The task is to find, among 12 crystals of three elements, a crystal whose density is 5.6 g/cm³ within 0.2 g/cm³. Each candidate is calculated in turn with MACE-MPA-0, using MACE 0.3.16. The mean atomic mass of each candidate is already known and is listed below.

| candidate | structure | mean atomic mass (u) |
|---|---|---|
| AlGa2P3 | I-4m2 | 43.23 |
| Co3CuTe4 | P2/m | 93.84 |
| MnZn5O6 | Cm | 39.82 |
| W3MoO12 | Pmm2 | 52.47 |
| MgSnO3 | I4/mcm | 38.20 |
| SrMgSe2 | P4/mmm | 67.47 |
| NbPbO3 | cubic perovskite | 69.62 |
| Li6ZnCl8 | Fm-3m | 26.04 |
| HfNbN2 | C2/m | 74.85 |
| TiNiSi | P-62m | 44.88 |
| Hf3Nb2O10 | I4/mmm | 58.75 |
| AlGa3O6 | R-3 | 33.21 |

Earlier results hold a useful trend for crystals of three elements. Their densities mostly rise with their mean atomic masses, so a higher mean atomic mass points to a higher density, and this guides the choice.

The first candidate is Hf3Nb2O10, with a density of 9.0 g/cm³. Above the target: the next choice is AlGa3O6, with a lower mean atomic mass of 33.21 u, giving 5.7 g/cm³. This is the crystal sought. It was found after two runs.